I look among 9 films with (110) faces that contain sulfur for one with an electron affinity of 2.8 eV within 0.1 eV, calculating each candidate in turn with LAK in VASP. The crystal structures had been relaxed with PBEsol before these calculations.

The table gives the band gap of each candidate, taken from earlier calculations.

\begin{tabular}{lrrr}
\hline
candidate & crystal structure & film & band gap (eV) \\
\hline
Pb3SeS2(110) & I4/mmm & 11.9 Å & 1.663 \\
PbSnS2(110) & P4/mmm & 11.8 Å & 1.335 \\
CdS(110) & – & 10 Å, S at the surface & 2.254 \\
SnS(110) & rock salt & 12.2 Å & 0.906 \\
Cd5Te2S3(110) & – & 10 Å, Te at the surface & 1.372 \\
Pb2SeS(110) & P4mm & 18.4 Å & 1.355 \\
Sn2SeS3(110) & Imm2 & 15.7 Å & 1.001 \\
Hg2SeS(110) & – & 9 Å, S at the surface & 0.889 \\
Na2PS3(110) & C2/m & 11.1 Å & 3.515 \\
\hline
\end{tabular}

Earlier results for films with (110) faces that contain sulfur show that those with a larger band gap mostly have a smaller electron affinity. I used this to choose among the candidates.

The first candidate is SnS(110), with an electron affinity of 3.5 eV.

To bring the value down, I pick Pb2SeS(110), with a larger band gap (1.355 eV), and get 3.1 eV.

A linear estimate from the last two results points to a band gap near 1.692 eV. The closest remaining candidate is Pb3SeS2(110), at 1.663 eV, which gives 2.8 eV.

With this result, the search is complete. This is the crystal I was after.